The question is which pressure brings the minimum direct gap of ZnS (zinc blende) to 2.33 eV, within 0.02 eV. Calculations with PBE in Elk answer it. The available settings are limited to 0, 1.5, 3 and 6 GPa.

The search begins at 1.5 GPa, with a result of 2.08 eV.

Below target, direction not yet known. A second run at 0 GPa yields 1.99 eV.

A straight line through the last two runs reaches the target at about 5.7 GPa. The nearest available setting, 6 GPa, gives 2.32 eV.

The target is 2.33 eV, and this result is within tolerance. The search ends after three runs.